The aim is to find the biaxial strain in the (0001) plane at which CsNaCl2 (R-3m) has a minimum direct gap of 5.80 eV, within 0.01 eV. The runs use HSE06@PBE in GPAW. The crystal structures had been relaxed with PBE before these calculations. The possible settings are -1.5, 0, +1.5 and +3 %. Values between them were not calculated.

At +3 %, the first result is 5.75 eV. A result that is too low at an extreme setting leaves settings on one side only. The search therefore continued with +1.5 %. This run gave 5.80 eV. With 5.80 eV at +1.5 %, the target is met. The search used two runs.